The search covers 12 crystals that contain bromine, and ends when a candidate with a band gap of 2.5 eV, within 0.1 eV, is found. Each PBEsol+D3(BJ) calculation is done in GPAW 26.7.0. The geometries come from an earlier relaxation with PBE+D3(BJ). For each candidate, the mean atomic mass is known in advance:

| candidate | structure | mean atomic mass (u) |
|---|---|---|
| LiBiBr2Cl2 | Cmmm | 74.44 |
| AlCuBr2Cl2 | Cm | 53.54 |
| Au2BrCl | I4_1md | 127.32 |
| RbKBr2O8 | R3m | 34.36 |
| NaBBr4 | Cmcm | 58.90 |
| Zn2SbBr | R3m | 83.11 |
| LiBiBr4 | C2/m | 89.26 |
| AlBr3 | C2/m | 66.67 |
| AlAgBr2Cl2 | Cm | 60.93 |
| Au2IBr | Amm2 | 150.19 |
| CdHg3Br8 | P-42m | 112.78 |
| Bi2BrClO2 | P2_1/m | 94.22 |

The choice is guided by earlier results for crystals that contain bromine: in these, the band gap is mostly smaller where the mean atomic mass is higher. The first calculation, for AlBr3, gives a band gap of 3.6 eV. As the result is too high, the search moves to a higher mean atomic mass, choosing Bi2BrClO2 (94.22 u). This gives 2.2 eV. On a linear estimate, the target corresponds to a mean atomic mass near 88.32 u. Among the remaining crystals LiBiBr4 is closest, at 89.26 u, and its result is 2.3 eV. As the result is too low, the search moves to a lower mean atomic mass, choosing Zn2SbBr (83.11 u). This gives 0.0 eV. Against expectation, the value for Zn2SbBr is further from the target, so the mean atomic mass is only part of the picture. As the result is too low, the search moves to a lower mean atomic mass, choosing LiBiBr2Cl2 (74.44 u). This gives 2.5 eV. The search is complete after five runs, as this is the crystal sought.